Which of these 14 crystals that contain thallium reaches a mean nearest-neighbour distance of 2.159 Å, to within 0.030 Å? Candidates were calculated one by one, PET-OMat-S in UPET.

Candidates with their known mean atomic mass:

```
candidate          structure  mean atomic mass (u)
CsTlBr3                Fm-3m                115.40
Tl3Fe               P4_2/mnm                167.25
Ga2TlCuTe4             I-42m                114.72
TlPd3                 I4/mmm                130.91
AlTlSeS               P4/mmm                 85.60
Ti3V3Tl2C2             P-4m2                 72.92
MnTlNi2              Heusler                 94.18
TaTlPt          half-Heusler                193.47
TlSe                  I4/mcm                141.68
LiTlCuAu               F-43m                117.96
LaTlO3      cubic perovskite                 78.26
ScTlTe2                 R-3m                126.13
CaLaTlMoO6             F-43m                 57.53
Tl2CdCl4              I4/mmm                 94.71
```

Earlier results for crystals that contain thallium show that those with a higher mean atomic mass mostly have a larger mean nearest-neighbour distance. That guides the choice here.

First candidate: MnTlNi2, with a mean nearest-neighbour distance of 2.650 Å.

That is above target. Next is CaLaTlMoO6, with a lower mean atomic mass of 57.53 u. Result: 2.160 Å.

That is close enough to 2.159 Å to be within the tolerance, so this crystal is the one sought.